At which biaxial strain in the (100) plane does the strain normal to the plane of GaCuW2O8 (C2/c) reach 2.278 %, within 0.200 %? Answered by PBEsol calculations in VASP. Choice of setting is restricted to -2, -1, +1 and +2 %.

The first setting, +1 %, gives -1.010 %. A crystal that is stretched in a plane usually gets thinner across it. With the value too low, this points to -2 %, which gives 2.166 %. This lies within tolerance. No further runs are needed.